You wanted to know what pressure brings the minimum direct gap of RuO4 (C2/c) to 2.389 eV, give or take 0.010 eV. I ran rev-vdW-DF2 calculations in VASP to find out. I should mention that I'm limited to 0, 1.5, 3 and 6 GPa, and runs at any other setting aren't possible.

The first run, at 1.5 GPa, gave 2.311 eV. This falls short of the target. With only one point it is unclear in which direction to move, so the next run was at 3 GPa, which gave 2.253 eV. Fitting a straight line to the last two runs points to about -0.5 GPa. The run at 0 GPa, as close to that as the settings allow, gave 2.394 eV. That falls within the tolerance, so no further runs were needed.